Tuning the lattice parameter a of CoRuSi4 (R-3m) by varying the pressure

A value of the pressure is looked for at which the lattice parameter a of CoRuSi4 (R-3m) lies within 0.007 Å of 3.746 Å. The calculations are done in UPET 0.3.1 with PET-OMat-S. It should be kept in mind that runs are possible at 0, 5, 10, 15 and 20 GPa and at no other settings.

At 20 GPa, the first run gives 3.677 Å.

The result obtained so far is too low. This can be corrected by using the fact that pressure usually shortens the lattice parameters. On that basis 10 GPa is chosen, giving 3.744 Å. The required accuracy has been reached, and the search is finished with two runs.